We search 12 crystals that contain barium for one with a formation energy of -3.33 eV/atom. A deviation of up to 0.10 eV/atom is accepted. Each candidate is calculated in turn with PBEsol in GPAW.

For every candidate, the mean atomic mass is known beforehand. The following table gives it.

| candidate | mean atomic mass (u) |
|---|---|
| Ba2AlGaSi2H2 (Cm) | 54 |
| CsKBa2Na8 (P3m1) | 53 |
| BaZr2SnO6 (Pmm2) | 53 |
| BaInAs (P6_3/mmc) | 109 |
| BaSrCa2Sn2 (Pmn2_1) | 90 |
| Ba2SrSO6 (Fm-3m) | 49 |
| BaPbS2O6 (P2_1/m) | 50 |
| Ba3MgSn4O12 (Pmm2) | 55 |
| BaCaZr2O6 (I-42m) | 46 |
| BaMg2Ge2 (I4/mmm) | 66 |
| BaCdSn2 (Amm2) | 122 |
| BaCdPt (P-6m2) | 148 |

Earlier results for crystals that contain barium help here. In them, mean atomic mass and formation energy mostly increase together. The choice of candidate follows from this.

First, BaZr2SnO6 is calculated. Its formation energy is -2.94 eV/atom. This is above the target. A lower mean atomic mass should help. BaCaZr2O6 has a mean atomic mass of 46 u, and its result is -3.34 eV/atom. The result lies within the tolerance. So this is the crystal sought.